The aim was to find the pressure at which the volume per atom of GaInN2 (P6_3mc) reached 13.00 Å³, within 0.04 Å³. Calculations with SevenNet-0 in SevenNet were used. Runs were possible only at 0, 2, 4, 6 and 8 GPa.

The first run, at 0 GPa, gave 13.08 Å³. The last value came out too high. As pressure lowers the volume per atom, the appropriate side was clear, and 4 GPa produced 12.74 Å³. The runs at 0 GPa and 4 GPa fell on either side of the target. A run at 2 GPa, between the two, gave 12.90 Å³. Between 0 GPa and 2 GPa, adjacent among the available settings, the result passed through 13.00 Å³. Neither run was within the tolerance, however. The best was 0 GPa (13.08 Å³). Linear interpolation placed the target at roughly 0.9 GPa.